### Search for a target formation energy among crystals of space group R3

The aim is to find, among 11 crystals of space group R3, a crystal whose formation energy equals -0.634 eV/atom to within 0.080 eV/atom. Candidates are evaluated successively by PBE calculations with CP2K.

Previously calculated values of the volume per atom are available for all candidates and are reported in the table that follows.

| candidate | volume per atom (Å³) |
|---|---|
| Li2NbVO6 | 10.5 |
| Sc2AlRuO6 | 10.7 |
| Mg2TiSnO6 | 11.3 |
| AlGa5N6 | 11.7 |
| AlGa2N3 | 11.5 |
| In2GeSnO6 | 13.5 |
| Sc2AlInO6 | 11.3 |
| Zn2Cd2GeSn3O12 | 12.5 |
| Na2ZrMoO6 | 12.6 |
| CoNi3Ge4 | 13.3 |
| HfZn2GeO6 | 10.9 |

Earlier results for crystals of space group R3 show that those with a larger volume per atom mostly also have a higher formation energy. This tendency guides the choice of candidates.

For the first candidate, AlGa2N3, the calculation yields -0.804 eV/atom. The result being too low, the search proceeds to AlGa5N6, whose volume per atom of 11.7 Å³ is larger. It returns -0.652 eV/atom. This crystal is therefore the one sought, and the search ends after two runs.